The task is to find, among 12 crystals that contain scandium, one with a band gap within 0.2 eV of 1.2 eV. Each candidate requires a separate r2SCAN calculation in VASP. Before the calculations reported here, each structure was relaxed using PBE.

For every candidate the mean atomic mass is available in advance:

```json
[
  {"candidate": "Sc2CdO4", "structure": "spinel", "mean atomic mass (u)": 38.05},
  {"candidate": "ScTaPb2S6", "structure": "C2/m", "mean atomic mass (u)": 83.27},
  {"candidate": "YSc2InN4", "structure": "R3m", "mean atomic mass (u)": 43.71},
  {"candidate": "ScAl2GaO6", "structure": "R3", "mean atomic mass (u)": 26.46},
  {"candidate": "ScCo4Si", "structure": "P-6m2", "mean atomic mass (u)": 51.46},
  {"candidate": "Sc2InBN4", "structure": "P2/m", "mean atomic mass (u)": 33.95},
  {"candidate": "ScZn2Al2InO8", "structure": "Pm", "mean atomic mass (u)": 33.75},
  {"candidate": "YSc4GaIn2N8", "structure": "Immm", "mean atomic mass (u)": 42.51},
  {"candidate": "LaScAl2O6", "structure": "P-3m1", "mean atomic mass (u)": 33.38},
  {"candidate": "ScAlInN3", "structure": "I4mm", "mean atomic mass (u)": 38.13},
  {"candidate": "ScCo2", "structure": "cubic Laves", "mean atomic mass (u)": 54.27},
  {"candidate": "Sc2GeSnTe5", "structure": "Cm", "mean atomic mass (u)": 102.14}
]
```

For crystals that contain scandium, earlier results indicate that the band gap is mostly smaller where the mean atomic mass is higher. The search uses this as a guide. Run 1: Sc2GeSnTe5, 0.6 eV. Since the value lies below the target, ScCo2 is chosen for its lower mean atomic mass of 54.27 u. It yields 0.0 eV. Contrary to the guide, ScCo2 moves the result away from the target. The mean atomic mass is therefore not the only factor, and the search goes on. Since the value lies below the target, ScAlInN3 is chosen for its lower mean atomic mass of 38.13 u. It yields 1.3 eV. The tolerance is met, and this crystal is the one looked for. The search took three runs.